The task was to find the share of In replaced by Ga at which the heat capacity at 300 K of InN (wurtzite) reached 18.57 J/(K·mol of atoms), within 0.09 J/(K·mol of atoms). This was answered with calculations using PET-OMAD-S in UPET. Calculations were possible only at 0, 25, 50, 75 and 100 %, so the search was restricted to these settings.

The search began with a run at 50 % and a result of 18.96 J/(K·mol of atoms).

Because the value was too high and one run could not tell the direction, the next run was placed at 25 %. It gave 19.40 J/(K·mol of atoms).

The last two runs, joined by a straight line, pointed to about 72 %. The next run was therefore made at 75 %, the nearest available setting, and gave 18.54 J/(K·mol of atoms).

This was close enough to the target, and we stopped the search at that point.